# Which of the crystals that contain indium has the required effective hole mass

Given 11 crystals that contain indium, we look for one whose effective hole mass equals 0.41 mₑ within 0.10 mₑ, calculating candidates one by one with RPBE in SIESTA. The geometries used here come from an earlier relaxation with PBEsol. The table lists the minimum direct gap of every candidate, taken from earlier calculations.

<table>
<tr><th>candidate</th><th>structure</th><th>minimum direct gap (eV)</th></tr>
<tr><td>AlGa4InP6</td><td>R3</td><td>1.50</td></tr>
<tr><td>AlIn2AsP2</td><td>P3m1</td><td>0.96</td></tr>
<tr><td>AlGa2In2P5</td><td>R3m</td><td>1.14</td></tr>
<tr><td>Al2Ga3InN6</td><td>Cm</td><td>1.96</td></tr>
<tr><td>In5SbP4</td><td>I-4</td><td>0.65</td></tr>
<tr><td>AlGaIn4N6</td><td>P3m1</td><td>0.36</td></tr>
<tr><td>YSc2InN4</td><td>I-4m2</td><td>0.77</td></tr>
<tr><td>Sc3InO6</td><td>Cm</td><td>3.76</td></tr>
<tr><td>Al3InO6</td><td>Cm</td><td>3.50</td></tr>
<tr><td>Ga3In2BN6</td><td>P3m1</td><td>0.84</td></tr>
<tr><td>Al5InN6</td><td>P3m1</td><td>1.63</td></tr>
</table>

For crystals that contain indium, earlier results indicate that the effective hole mass is mostly larger where the minimum direct gap is larger. The choice of candidates follows this trend.

The first run concerns Al3InO6 and gives 2.90 mₑ. This result is too high. A crystal with a smaller minimum direct gap is tried next. That is Ga3In2BN6, with a minimum direct gap of 0.84 eV. It gives 0.42 mₑ. This is the required crystal. The search took two runs.